### Screening crystals of space group Pmma by maximum zone-centre phonon frequency without LO shift

The task is to find, among 14 crystals of space group Pmma, one with a maximum zone-centre phonon frequency without LO shift of 242 cm⁻¹ within 30 cm⁻¹. Each candidate is calculated in turn with MACE-MPA-0 in MACE.

For all candidates, the mean atomic mass is given below:

| candidate | mean atomic mass (u) |
|---|---|
| InAg3O2 | 78.4 |
| Mn2Fe2N | 47.1 |
| TiNbO4 | 34.1 |
| LaHfNO2 | 72.7 |
| NbVO4 | 34.6 |
| NbAlO4 | 30.6 |
| CaPbO2 | 69.8 |
| HfTiGe2 | 92.9 |
| Fe3Co2Rh | 64.7 |
| Zr3HfSi4 | 70.6 |
| AlMoN2 | 37.7 |
| InCu2Sb | 90.9 |
| WMoO6 | 47.0 |
| InPd2Sb | 112.4 |

Earlier results for crystals of space group Pmma show that those with a higher mean atomic mass mostly have a lower maximum zone-centre phonon frequency without LO shift. This guides the choice of the next candidate. Candidate one, Mn2Fe2N, has a maximum zone-centre phonon frequency without LO shift of 603 cm⁻¹. To bring the value down, InAg3O2 is taken next, since its mean atomic mass is higher (78.4 u). The result is 456 cm⁻¹. The result lies above the target, so InCu2Sb, whose mean atomic mass is higher at 90.9 u, is tried. It gives 213 cm⁻¹. The search therefore ends here, after three runs, with the crystal that reaches 242 cm⁻¹.